### Value of biaxial strain in the (001) plane giving a required minimum optical phonon frequency for MgZn2O3 (Imm2)

Which biaxial strain in the (001) plane gives MgZn2O3 (Imm2) a minimum optical phonon frequency of 122.4 cm⁻¹, within 0.5 cm⁻¹? This is determined with PBE in VASP. The settings open to calculation are 0, +1, +2 and +3 %, and no others.

The search starts at 0 %, with a result of 115.7 cm⁻¹. The result of the first run, made at an end of the range, is too low. Only settings on one side are left, and +1 % comes next, giving 117.1 cm⁻¹. Going further, to +2 %, gives 122.2 cm⁻¹. This is within the tolerance. The search is complete after three runs.